The goal is to find, among 15 crystals that contain oxygen, a crystal whose elastic constant C11 is 160 GPa to within 9 GPa. The elastic constant C11 was computed with MACE-MPA-0 in MACE, candidate by candidate. From earlier calculations we already know the formation energy of every candidate:

```
candidate,formation energy (eV/atom)
TiGeO3 (cubic perovskite),-2.0756
Na7AgO4 (R-3m),-0.9874
RbLaHf2O6 (P4/mmm),-3.4258
MgZrB2O6 (R-3),-2.9465
Ga2CO (P3m1),-0.5094
Zr2Hf2GeO10 (R-3m),-3.0773
YbLaAl2O6 (P-3m1),-3.0060
HfCuPbO4 (I4mm),-1.9947
Hf2TaAlO8 (I-4),-3.3653
TiNb3O8 (P-43m),-2.6247
CuSnO3 (R32),-1.2243
ScAlBi2O6 (R-3),-2.3474
KLaZr2O6 (Fm-3m),-3.1885
Hf2ZnCuO6 (R3),-2.5290
BaRuSO2 (P4/mmm),-1.2767
```

Earlier results for crystals that contain oxygen show that a higher formation energy mostly goes with a lower elastic constant C11, so that's a useful guide for picking the next candidate.

Starting with TiGeO3, the calculated elastic constant C11 is 272 GPa.

That's too high, so next is a crystal with a higher formation energy: Na7AgO4, at -0.9874 eV/atom. It gives 42 GPa.

A straight line through the last two results puts the target at a formation energy of about -1.5457 eV/atom. Of the candidates left, BaRuSO2 is closest (-1.2767 eV/atom), and it gives 162 GPa.

This crystal fits 160 GPa, which means the search is over after three runs.